**Looking for a target density among crystals of two elements**

This search goes through 13 crystals of two elements to find one with a density of 4.16 g/cm³, within 0.20 g/cm³. The density is calculated for one candidate at a time, using PBE in the unnamed code. We already have the mean atomic mass for each candidate, so we list it here:

| candidate | structure | mean atomic mass (u) |
|---|---|---|
| Si3Cl2 | P6mm | 31.03 |
| Cs2Au | P4/nmm | 154.26 |
| Cs4Zn | Pm-3m | 119.40 |
| NaBe | P4/mmm | 16.00 |
| IrS | P4/mmm | 112.14 |
| CoCl | CsCl type | 47.19 |
| SnO2 | P6/mmm | 50.24 |
| K3Al | Cu3Au type | 36.07 |
| NbAs | P6/mmm | 83.91 |
| Ti3Al | Imm2 | 42.65 |
| Na3B | I4/mmm | 19.95 |
| AlH2 | I4_1/amd | 9.67 |
| AgAs2 | I4/mmm | 85.90 |

For crystals of two elements, earlier results suggest that the mean atomic mass and the density tend to rise together: a higher mean atomic mass mostly means a higher density. That guides which candidate to try.

Our first calculation is for IrS. The result is 13.16 g/cm³.

To bring the value down, we choose a crystal with a lower mean atomic mass, namely AlH2 (9.67 u). The result is 1.50 g/cm³.

A linear estimate based on the last two results lands at a mean atomic mass of about 33.05 u. The nearest remaining candidate, Si3Cl2 (31.03 u), gives 2.27 g/cm³.

From the last two results, a straight line suggests a mean atomic mass of about 83.46 u. Among the remaining crystals, NbAs with 83.91 u is closest. It gives 7.22 g/cm³.

A straight line through the last two results puts the target at a mean atomic mass of about 51.22 u. Of the candidates left, SnO2 comes nearest (50.24 u), and it gives 4.10 g/cm³.

This crystal meets the target of 4.16 g/cm³ within the tolerance, and the search ends.